We search for the share of Te replaced by S that brings the lattice parameter b of Mg3CdTe3Se (Pmm2) to 8.19 Å within 0.04 Å, using PBEsol in VASP 6.6.1. Runs are available at 0, 33.3, 66.7 and 100 % and at no other setting.

At 66.7 %, the first calculation yields 8.46 Å.

Since the value exceeds the target and one run gives no direction, we add a run at 0 %. It returns 8.99 Å.

The last change takes the value away from the target, so we calculate at 100 %, on the other side, and get 8.16 Å.

This falls inside the tolerance, and no further run is needed.

Between the runs, the value would reach exactly 8.19 Å at about 96.7 %.